Here is the search for a mean nearest-neighbour distance of 2.4732 Å, within 0.0030 Å, among 11 crystals that contain iron. Each candidate was calculated in turn with MEAM in LAMMPS 22 Jul 2025.

Each candidate's mean atomic mass was known in advance:

\begin{tabular}{lrr}
\hline
candidate & structure & mean atomic mass (u) \\
\hline
FeNi & Pmmn & 57.3 \\
MnFeNi6 & Cmmm & 57.9 \\
FeNi & P4/mmm & 57.3 \\
Fe3Ni & Fm-3m & 56.6 \\
NbFe & CsCl type & 74.4 \\
FeCo & Cm & 57.4 \\
MnFe2Co & Pmmm & 56.4 \\
Fe2Ni & cubic Laves & 56.8 \\
FeCo3 & Cu3Au type & 58.2 \\
Fe3CoNi & Fmm2 & 57.0 \\
Fe9Co7 & Pm-3m & 57.2 \\
\hline
\end{tabular}

Among crystals that contain iron, a higher mean atomic mass has mostly gone with a larger mean nearest-neighbour distance in earlier results. That steered which candidate I picked next.

MnFe2Co came first and gave 2.4519 Å. The value was below the target. Going to a higher mean atomic mass meant FeCo3, at 58.2 u, which gave 2.5215 Å. Drawing a straight line through the last two points suggests a mean atomic mass of roughly 57.0 u. The closest remaining candidate is Fe3CoNi, at 57.0 u, which gave 2.4539 Å. To bring the value up, I chose MnFeNi6, with a higher mean atomic mass of 57.9 u, and it gave 2.5053 Å. To bring the value down, I chose Fe9Co7, with a lower mean atomic mass of 57.2 u, and it gave 2.4723 Å. This one fits, and the search ended after five runs.